The task is to bring the lattice parameter c of Co (hcp) to 4.0000 Å, within 0.0050 Å, by changing the pressure. Each run is a PET-OMat-S calculation in UPET. We can only run the calculation at 0, 2.5, 5, 7.5 and 10 GPa. No other settings are available.

The first setting is 10 GPa. It gives 3.8816 Å. The last run gives a value that is too low. The next setting follows from the fact that pressure usually shortens the lattice parameters. It is 5 GPa, and it gives 3.9020 Å. Still not there. We continue in the same direction to 2.5 GPa, which gives 3.9860 Å. The last step went the right way, but not far enough. So we go on to 0 GPa. It gives 4.0110 Å. The search ends without a match. The settings 0 GPa and 2.5 GPa are next to each other, and 4.0000 Å lies between their results. Both miss the tolerance. 0 GPa comes closest, at 4.0110 Å. Linear interpolation between the two gives about 1.1 GPa.